This search looks for a crystal with a maximum atomic spin moment of 2.11 μB, within 0.08 μB, among 9 crystals of space group P2/m. Each candidate is calculated separately with PBE as implemented in CP2K. The crystal structures had been relaxed beforehand with PBEsol.

The table below lists the density of states near the Fermi level of each candidate, taken from earlier calculations.

| candidate | DOS within 0.2 eV of the Fermi level (states/eV per atom) |
|---|---|
| VPtTe4 | 0.55 |
| Co2PtRh | 1.21 |
| MnFe4Pt5 | 0.69 |
| FeNiP4 | 0.17 |
| MnCoSb4 | 0.42 |
| MnFeB8 | 0.18 |
| ZrTi2VN4 | 0.40 |
| CaTiCd4Sb4 | 0.38 |
| MnCrB8 | 0.15 |

Earlier results show that for crystals of space group P2/m the maximum atomic spin moment is mostly larger when the density of states near the Fermi level is higher. The choice of candidates follows this trend.

For the first candidate, ZrTi2VN4, the maximum atomic spin moment comes out as 1.33 μB. The result is too low. The next candidate therefore has a higher density of states near the Fermi level: MnFe4Pt5, at 0.69 states/eV per atom, which gives 3.80 μB. A straight line through the last two results places the target at a density of states near the Fermi level of about 0.49 states/eV per atom. Of the remaining candidates, VPtTe4 comes closest, at 0.55 states/eV per atom, and gives 2.06 μB. The value is within the tolerance of the target, so this is the crystal that was looked for, and three runs were needed.